Sought: the pressure at which the density of W2SO9 (Cmmm) reaches 5.584 g/cm³, within 0.009 g/cm³. This is answered by calculations with SevenNet-l3i5 in SevenNet. Runs can be performed at the following settings only: 0, 1.5, 3 and 6 GPa.

The search begins at 3 GPa, which gives 5.608 g/cm³. The value so far is too high. Since pressure raises the density, 0 GPa was run next. It gave 5.514 g/cm³. The target is enclosed by the runs at 0 GPa and 3 GPa, so 1.5 GPa is run next and gives 5.562 g/cm³. No setting meets the target. The results for the neighbouring settings 1.5 GPa and 3 GPa bracket 5.584 g/cm³, yet both fall outside the tolerance. 1.5 GPa comes closest, at 5.562 g/cm³. A straight line between the two results reaches the target near 2.2 GPa.